# Screening films with (11-20) faces for a target ionisation energy

The question was which of 11 films with (11-20) faces had an ionisation energy of 4.517 eV, within 0.060 eV. The ionisation energy was calculated for one candidate at a time with PBE in VASP. All crystals were taken in structures that had already been relaxed with PBEsol.

Values of band gap from earlier calculations were available for all candidates and are given below.

| candidate | crystal structure | film | band gap (eV) |
|---|---|---|---|
| Cd2PI(11-20) | R3m | 6.5 Å | 1.65 |
| Al2Ga2InSb5(11-20) | R3m | 8.8 Å | 0.66 |
| AlInSbAs(11-20) | P3m1 | 13.0 Å | 0.82 |
| BaAlSiH(11-20) | P3m1 | 10.8 Å | 0.50 |
| Zn2Cd2Te3Se(11-20) | – | 9 Å, Se at the surface | 1.49 |
| Al2O3(11-20) | R-3c | 7.2 Å | 3.25 |
| ScGaN2(11-20) | R3m | 6.6 Å | 1.67 |
| ZnSiP2(11-20) | R3m | 3.8 Å | 1.54 |
| SiGe3(11-20) | P3m1 | 11.9 Å, H-capped | 0.92 |
| AlBP2(11-20) | P3m1 | 7.0 Å | 1.16 |
| ZnTe(11-20) | wurtzite | 10.7 Å | 2.00 |

For films with (11-20) faces, earlier results indicated that the ionisation energy was mostly higher where the band gap was larger. This rule guided the search.

ZnSiP2(11-20) was calculated first. Its ionisation energy was 5.829 eV. Too high. The search moved to a smaller band gap and chose BaAlSiH(11-20), at 0.50 eV, which gave 3.706 eV. The straight line through the last two points reached the target at a band gap near 0.90 eV. The next candidate was therefore SiGe3(11-20), whose band gap is 0.92 eV. It gave 4.401 eV. A linear estimate from the last two results placed the target near a band gap of 0.99 eV. The closest candidate left was AlBP2(11-20), with 1.16 eV, which gave 5.227 eV. The search stopped at this point. Its guiding rule, applied to the results obtained so far, pointed to a band gap between 0.92 eV and 1.16 eV. No untried candidate had a band gap in that interval. The nearest value found was 4.401 eV, for SiGe3(11-20).